This search looked for the biaxial strain in the (0001) plane that brought the volume per atom of Co3Ni3Ru (R3m) to 11.52 Å³, with a tolerance of 0.02 Å³, using PET-OMat-S in UPET. The workflow allowed runs at 0, +0.75, +1.5 and +2.25 % and at no other settings.

The first run, at 0 %, gave 11.40 Å³. The current value was too low, and stretching a crystal usually gives it more volume. Accordingly, +1.5 % was chosen as the next setting. Its run gave 11.65 Å³. From the last two runs, a linear estimate placed the target near +0.72 %. The nearest available setting, +0.75 %, gave 11.53 Å³. The result lay close enough to the target of 11.52 Å³, so the search stopped here.

The table below lists every run described above, in the order in which it was carried out.

| strain (%) | volume per atom (Å³) |
|---|---|
| 0 | 11.40 |
| 1.5 | 11.65 |
| 0.75 | 11.53 |